### A target net spin moment per atom among films that contain iron

We want a crystal with a net spin moment per atom of 2.115 μB, to within 0.010 μB, from a list of 9 films that contain iron. The calculations, with RPBE in SIESTA, go one candidate at a time. The crystal structures used here had been relaxed beforehand with a different method, PBE.

Previous calculations have established the density of states near the Fermi level of every candidate. These values are collected in the following table.

| candidate | crystal structure | film | DOS within 0.2 eV of the Fermi level (states/eV per atom) |
|---|---|---|---|
| FeCoNi(100) | Imm2 | 3.7 Å | 1.3 |
| Fe4Ni3(110) | C2/m | 3.9 Å | 1.1 |
| Fe2Co5(100) | – | 8 Å, Fe at the surface | 1.2 |
| MnFeCo5(100) | – | 8 Å, Mn at the surface | 1.1 |
| FeCo5Ru(100) | – | 8 Å, Ru at the surface | 1.3 |
| FeNi(010) | P4/mmm | 3.6 Å | 1.3 |
| FeCo(010) | Cmmm | 4.0 Å | 0.7 |
| Fe2CoNi(110) | Pmmm | 8.2 Å | 1.2 |
| Fe3Co2Ni(010) | Cmmm | 11.7 Å | 0.9 |

For films that contain iron, earlier results suggest a useful rule: where the density of states near the Fermi level is higher, the net spin moment per atom is mostly smaller. This helps decide which candidate to try.

The first candidate is FeCoNi(100), whose net spin moment per atom comes out at 1.844 μB. The last result lies below the target, which calls for a lower density of states near the Fermi level. The candidate Fe3Co2Ni(010), at 0.9 states/eV per atom, yields 2.111 μB. This is close enough to the target of 2.115 μB, so this crystal is the one the search was looking for, found after two runs.